# Looking for the right minimum optical phonon frequency among crystals that contain phosphorus

We have 11 crystals that contain phosphorus and want the one with a minimum optical phonon frequency of 139.76 cm⁻¹, allowing 4.00 cm⁻¹. The minimum optical phonon frequency is calculated with PBEsol in the unnamed code for one candidate at a time. The following table shows the bulk modulus for all candidates, known from earlier calculations.

| candidate | structure | bulk modulus (GPa) |
|---|---|---|
| Al3Ga2AsP4 | R3m | 82.72 |
| Sc2PSe | R-3m | 95.80 |
| Ga2SbAsP2 | Imm2 | 50.33 |
| Nb2P3 | P-6m2 | 156.44 |
| Si3P2N2 | P2_1/m | 88.25 |
| Al6PN5 | P3m1 | 160.34 |
| Ga5As2P3 | Imm2 | 78.30 |
| MgGePN | P3m1 | 81.62 |
| Ba2Ag2BiP | P-6m2 | 47.02 |
| Ga5SbAs2P2 | Imm2 | 70.34 |
| Al5InP6 | P3m1 | 82.90 |

Earlier results for crystals that contain phosphorus show that those with a higher bulk modulus mostly have a higher minimum optical phonon frequency. We use this to guide the choice.

Our first run is for Ga5As2P3, which gives 68.62 cm⁻¹. Too low. Next is Nb2P3, whose bulk modulus is higher, at 156.44 GPa. Its result is 137.13 cm⁻¹. That meets the target of 139.76 cm⁻¹ within the tolerance, so this is the crystal we wanted.